Crystals of space group P4/mmm: a search on minimum direct gap

This page tracks a search among 9 crystals of space group P4/mmm. The goal is a minimum direct gap of 2.5 eV, give or take 0.1 eV. Candidates are calculated one by one with LAK in VASP. The formation energy of every candidate is already known from earlier calculations. Here they are.

| candidate | formation energy (eV/atom) |
|---|---|
| BaHf2PbO6 | -3.345 |
| SrTi2PbO6 | -3.081 |
| BaSrHf2O6 | -3.752 |
| Ba2TaAlO6 | -3.282 |
| Mg3ZnSe4 | -1.106 |
| Mg3ZnS4 | -1.413 |
| Mg3ZnO4 | -2.675 |
| NaLaHf2O6 | -3.634 |
| ZrSnPb2O6 | -2.243 |

For crystals of space group P4/mmm, earlier results link formation energy and minimum direct gap. As the formation energy rises, the minimum direct gap usually falls. The choice follows that link. For Mg3ZnO4, the first candidate, we get 4.5 eV. The result is above the target. The next candidate should have a higher formation energy. We take Mg3ZnSe4, whose formation energy is -1.106 eV/atom, and get 1.5 eV. The last two results suggest, by a straight line, a formation energy of about -1.629 eV/atom. Among those left, Mg3ZnS4 is nearest with -1.413 eV/atom. It yields 2.5 eV. This is the crystal the search was after. It took three runs to find it.